The search seeks, among 11 cadmium-doped crystals, one with a maximum gap near the Fermi level of 2.066 eV to within 0.100 eV, calculating each candidate in turn with LDA in VASP 6.6.1. For each candidate, the change in volume per atom from earlier calculations is as follows.

| candidate | crystal structure | defect | change in volume (%) |
|---|---|---|---|
| ScAlO3 | R3c | Cd-doped, cell of 40 atoms | 4.513 |
| ScIn3O6 | R3 | Cd-doped, cell of 40 atoms | 0.426 |
| YScAlN3 | P3m1 | Cd-doped, cell of 24 atoms | -1.087 |
| Al2SbAs | R3m | Cd-doped, cell of 28 atoms | 0.648 |
| Al4AsP3 | Amm2 | Cd-doped, −1.2% biaxial strain in the (001) plane, cell of 32 atoms | 1.117 |
| CaLi6Cl8 | Fm-3m | Cd-doped, cell of 30 atoms | 4.987 |
| Ga3InO6 | R3 | Cd-doped, cell of 40 atoms | 2.545 |
| GaIn2AsP2 | P3m1 | Cd-doped, cell of 24 atoms | 1.496 |
| AlCuO2 | R-3m | Cd-doped, cell of 28 atoms | 2.655 |
| GaIn5P6 | Pm | Cd-doped, cell of 24 atoms | -0.303 |
| Al2GaP3 | P3m1 | Cd-doped, cell of 24 atoms | 1.522 |

Among cadmium-doped crystals, a larger change in volume per atom has mostly gone with a larger maximum gap near the Fermi level in earlier results. The choice of candidates follows this rule. The first calculation, of Cd-doped GaIn5P6, yields 0.554 eV. To raise the result, Cd-doped Al2GaP3, with a larger change in volume per atom of 1.522 %, is calculated next: 1.154 eV. A straight line through the last two results puts the target at a change in volume per atom of about 4.296 %. Of those left, Cd-doped ScAlO3 comes nearest (4.513 %) and gives 4.246 eV. The last two results, joined by a straight line, point to a change in volume per atom near 2.404 %. Among those left, Cd-doped Ga3InO6 at 2.545 % is closest, and it gives 2.005 eV. This crystal meets the criterion, and the search concludes after four runs.